### Tuning the maximum zone-centre vibration frequency of ZnCd2Te3 (C2) by share of Te replaced by S

Goal: find the share of Te replaced by S at which the maximum zone-centre vibration frequency of ZnCd2Te3 (C2) reaches 288.2 cm⁻¹, within 5.0 cm⁻¹. Calculated with r2SCAN in the unnamed plane-wave code. We can compute at 0, 16.7, 50, 83.3 and 100 % and at no other settings.

First calculation at 100 % gives 310.1 cm⁻¹. The first run used the setting at one end of the range. Its value was too high. Only settings on one side are left, so 83.3 % is next. It gives 299.1 cm⁻¹. Still short of target. Pushed on to 50 %. Result is 271.7 cm⁻¹. There is no setting that works. 50 % gives a result on one side of 288.2 cm⁻¹, 83.3 % on the other. Both are outside the tolerance. We keep 83.3 %, with 299.1 cm⁻¹, as the closest. Between the two, a straight line reaches the target at about 70 %.